Finding the share of O replaced by H that gives SiO2 (rutile) a target lattice parameter a

For SiO2 (rutile), the share of O replaced by H giving a lattice parameter a of 4.248 Å within 0.006 Å is sought through MACE-MPA-0 calculations in MACE. Within this study, simulations are restricted to 0, 6.25, 12.5 and 25 %.

Starting from 25 %, the result is 4.380 Å.

Starting from the outermost setting produced a result that was too high. This leaves one side of the range, and 12.5 % is tried next, giving 4.303 Å.

From a straight line through the two latest results, the target lies near 3.6 %. We use 6.25 %, the closest setting, and obtain 4.274 Å.

Following a straight line through the latest pair of runs points to roughly 0.6 %. The calculation at 0 % returns 4.250 Å.

This lies within the tolerance of the target, so the search ends after four runs.